The task is to find which of 13 crystals that contain germanium has a maximum zone-centre phonon frequency without LO shift of 235 cm⁻¹, within 20 cm⁻¹. The maximum zone-centre phonon frequency without LO shift is calculated for one candidate at a time with LDA in CP2K. We start from the bulk modulus of the candidates, taken from earlier calculations and collected in the table below.

| candidate | structure | bulk modulus (GPa) |
|---|---|---|
| Ge5Sn2C | R3m | 76 |
| Si7Ge | Pmm2 | 94 |
| Si3Ge | P-4m2 | 92 |
| ZnGeSb2 | I-42d | 55 |
| Si3Ge | P3m1 | 91 |
| Si5Ge3Sn2 | R3m | 72 |
| Si3Ge | R-3m | 91 |
| SiGe4Sn5 | Cm | 57 |
| Si3Ge3N8 | R3 | 235 |
| Ge2SeS | P4/mmm | 73 |
| ZnCuAgGeS4 | I-4 | 85 |
| HgGeTeSe | P4/mmm | 68 |
| GeBi2Te2S2 | R3m | 46 |

In earlier results for crystals that contain germanium, the maximum zone-centre phonon frequency without LO shift has mostly been higher where the bulk modulus is higher, so the bulk modulus serves as a guide for picking candidates.

The first candidate is Si3Ge3N8, and its maximum zone-centre phonon frequency without LO shift comes out as 911 cm⁻¹. The result is above the target. We move to a crystal with a lower bulk modulus, ZnCuAgGeS4 at 85 GPa, and obtain 369 cm⁻¹. From a straight line through the last two points, the target should lie near a bulk modulus of 48 GPa. Among the remaining candidates, GeBi2Te2S2 (46 GPa) is closest, and it yields 241 cm⁻¹. Its result is within the tolerance, so the search stops here with this crystal as the answer.